For BaGeO3 (P2_12_12_1), the share of Ge replaced by Si is varied until the lattice parameter a comes to 4.630 Å, within 0.003 Å. The calculations use rigid-ion Morse in LAMMPS 22 Jul 2025. The available settings are 0, 25, 50, 75 and 100 %, and runs at any other setting are not possible.

The search begins at 50 %, which gives 4.649 Å. The value is too high, and a single point gives no direction. A second run at 25 % gives 4.663 Å. The last two results, joined by a straight line, reach the target at about 84 %. At 75 %, the nearest available setting, the result is 4.631 Å. This matches the target within tolerance. Three runs in total.